### A search among crystals that contain aluminium for a prescribed band gap

The aim is to identify, from 9 crystals that contain aluminium, a crystal whose band gap equals 1.590 eV with a tolerance of 0.100 eV. Candidates are calculated one after another with HSE06@PBE in GPAW 26.7.0. Prior to these calculations, all structures were relaxed using PBE. The candidates and their known values of the mean atomic mass are given in the following table.

| candidate | structure | mean atomic mass (u) |
|---|---|---|
| Al3SbAs2 | C222 | 58.76 |
| AlGaO3 | I4/mcm | 28.94 |
| Al4Sb3P | P-43m | 63.02 |
| Al7GaN8 | P3m1 | 23.17 |
| AlGaS3 | R3c | 38.58 |
| InAlN2 | I4_1/amd | 42.45 |
| AlGaIn2As2P2 | P1 | 67.27 |
| Ga3AlAs4 | Amm2 | 66.98 |
| LaAlO3 | cubic perovskite | 42.78 |

Earlier results for crystals that contain aluminium indicate that those with a higher mean atomic mass mostly have a smaller band gap, and this trend guides the choice of candidates.

Al4Sb3P is calculated first and gives 1.376 eV. The result is below the target, so Al3SbAs2, with a lower mean atomic mass of 58.76 u, is calculated next and gives 1.503 eV. This crystal thus satisfies the target, and the search ends after two runs in total.